**Finding a crystal with a given defect formation energy among aluminium vacancies**

One candidate at a time, the defect formation energy is calculated with PET-OMat-S in UPET 0.3.1 until one of 8 aluminium vacancies gives 1.317 eV within 0.300 eV. Earlier calculations give the following outward shift of the neighbours for the candidates.

```
candidate  crystal structure                                                                               defect  mean outward shift of neighbours (Å)
Al8Cu3Rh                  C2                                           Al vacancy (site 4 of 4), cell of 35 atoms                                -0.018
AlAs             zinc blende                                                         Al vacancy, cell of 31 atoms                                -0.090
Al3Ag                 P4/mmm  Al vacancy (next to 12 Al), −1% biaxial strain in the (001) plane, cell of 31 atoms                                -0.038
Al2GaN3                 P3m1                                           Al vacancy (site 2 of 2), cell of 23 atoms                                 0.237
Ti4Al2CN               P-3m1                                                         Al vacancy, cell of 31 atoms                                -0.004
BaSrAl8                 C2/m                                           Al vacancy (site 3 of 3), cell of 29 atoms                                -0.114
Sc2AlN3                P-3m1                                                         Al vacancy, cell of 47 atoms                                 0.114
Ga3AlN4                 P3m1                                                         Al vacancy, cell of 31 atoms                                 0.223
```

For aluminium vacancies, outward shift of the neighbours and defect formation energy have mostly risen together in earlier results: a larger outward shift of the neighbours, a higher defect formation energy. Candidates are picked accordingly.

First candidate: the Al vacancy in Sc2AlN3, with a defect formation energy of 7.691 eV.

Since the value is above the target, the Al vacancy in BaSrAl8 follows, with its smaller outward shift of the neighbours of -0.114 Å. It gives 1.059 eV.

That matches the target within tolerance. The search ends with this crystal.